The question is which strain along [1-100] under uniaxial stress brings the uniaxial stress of AlNi (R-3m) to 2.414 GPa, within 0.200 GPa. Calculations with PBEsol in VASP answer it. The set of possible settings is limited to -1.6, -0.8, +0.8 and +1.6 %.

At -0.8 %, the first result is -1.109 GPa. The value so far is too low. It is known that more stretching needs more tensile stress. This points to +0.8 %. The run there gave 1.177 GPa. Fitting a straight line to the last two points puts the target at about +1.67 %. The run at +1.6 %, the nearest option, gives 2.427 GPa. This is close enough to 2.414 GPa. The search is complete.